### Search over thickness of a film with (010) faces for a prescribed mean nearest-neighbour distance of KClO3 (P2_1/m)

The aim here is to find the thickness of a film with (010) faces for which KClO3 (P2_1/m) has a mean nearest-neighbour distance of 1.745 Å, to within 0.001 Å. Calculations were carried out with the unnamed code at the PBEsol level. Runs are available at 8.4, 11.2, 14 and 16.8 Å and at no other settings.

A calculation at 16.8 Å gives a value of 1.747 Å. Since the first run was made at an extreme setting and the value obtained was too high, the remaining settings all lie on one side. Of these, 11.2 Å is the next, and it gives 1.740 Å. As the target falls between the results for 11.2 Å and 16.8 Å, the next run was placed at 14 Å. The value obtained is 1.745 Å. As this falls within the tolerance, the search stops, having taken three runs in total.